**Crystals that contain gallium: selection by formation energy**

Target: a formation energy of -0.592 eV/atom, within 0.060 eV/atom. Candidates: 11 crystals that contain gallium. Each is calculated in turn with PBE+D4, using CP2K.

The volume per atom of each candidate is known from earlier calculations and listed below.

| candidate | volume per atom (Å³) |
|---|---|
| Ga5In2Sb5P2 (Cm) | 27.699 |
| GaSe (P6_3mc) | 24.426 |
| AlGaAg2O4 (Pc) | 13.229 |
| Al4GaSb5 (Imm2) | 29.112 |
| GaIn6As5N2 (R3m) | 24.004 |
| GaIn2P3 (P3m1) | 23.880 |
| GaInS2 (P-6m2) | 23.522 |
| GaTlTeSe (R3m) | 29.894 |
| Al3Ga3AsN5 (Cm) | 12.614 |
| GaInSe2 (P6_3mc) | 26.974 |
| LuGaO3 (Cm) | 16.014 |

The choice uses a trend from earlier results for crystals that contain gallium: where the volume per atom is larger, the formation energy is mostly higher.

The search starts with GaInSe2, which gives -0.496 eV/atom.

The value exceeds the target, so the choice moves to a smaller volume per atom. GaSe (24.426 Å³) gives -0.560 eV/atom.

The search is over: this is the crystal sought. Total: two runs.